At what pressure does MgZnO2 (P-4m2) reach a density of 4.61 g/cm³, to within 0.04 g/cm³? I run LDA calculations in CP2K 2026.2 to answer that. The available runs cover 0, 5, 10 and 15 GPa, with nothing in between.

My first run is at 0 GPa. It gives 4.34 g/cm³. So far the value comes out too low. I choose 5 GPa next because pressure raises the density, and it gives 4.49 g/cm³. Drawing a straight line through the last two results, I expect the target near 9.0 GPa. I run the nearest available setting, 10 GPa, and get 4.63 g/cm³. It falls within the tolerance, which ends the search after three runs.